The question is at which biaxial strain in the (0001) plane the volume per atom of Na3P (P6_3/mmc) reaches 24.054 Å³, within 0.080 Å³. Calculations with r2SCAN in GPAW answer it. Runs could be performed at -2, -1, 0, +1 and +2 % and at no other settings.

Starting at 0 %, the result is 23.162 Å³. Since stretching a crystal usually gives it more volume and the present value is too low, +2 % is the natural next setting. It yields 24.014 Å³. This falls within the tolerance, which concludes the search.